The question considered here is which of 9 crystals that contain iridium has a net spin moment per atom of 0.747 μB, within 0.040 μB. The net spin moment per atom is calculated for one candidate at a time with PBE in GPAW.

Earlier calculations provide the density of states near the Fermi level for every candidate. These values are given in the following table.

| candidate | DOS within 0.2 eV of the Fermi level (states/eV per atom) |
|---|---|
| ScVIr6B (F-43m) | 0.55 |
| Co2Ir (C2/c) | 1.30 |
| Co3IrSi4 (Pm) | 0.40 |
| Mn3Al3IrSn (P-6m2) | 0.68 |
| CoIrBi2O6 (P4mm) | 0.69 |
| Co3Ir (Pmm2) | 1.10 |
| Co2IrRu (P4/mmm) | 1.27 |
| MnAuIr2 (Pmm2) | 0.94 |
| AlCo2Ir (P4/mmm) | 0.97 |

Earlier results for crystals that contain iridium show that those with a higher density of states near the Fermi level mostly have a larger net spin moment per atom. This guides the choice of candidates. For ScVIr6B, the first candidate, the calculation yields 0.049 μB. The value lies below the target. The search therefore turns to Co3Ir, whose density of states near the Fermi level of 1.10 states/eV per atom is higher, and obtains 1.282 μB. A straight line through the preceding two results points to a density of states near the Fermi level of about 0.86 states/eV per atom. The candidate nearest this value is MnAuIr2 (0.94 states/eV per atom), for which 0.771 μB is obtained. The search thus ends with this crystal, whose value matches the target of 0.747 μB within the tolerance.